**Target strain normal to the plane of RuWO5 (Amm2): search over biaxial strain in the (100) plane**

At which biaxial strain in the (100) plane does the strain normal to the plane of RuWO5 (Amm2) reach 0.07 %, within 0.01 %? Calculations with PET-OMat-S in UPET answer this. No settings other than -1.5, -0.75, +0.75 and +1.5 % are available for runs.

First run at +0.75 %: -0.07 %.

The current value is too low. It is known that a crystal that is stretched in a plane usually gets thinner across it. The next setting is therefore -0.75 %, giving 0.07 %. That is close enough to the target, so the search stops here.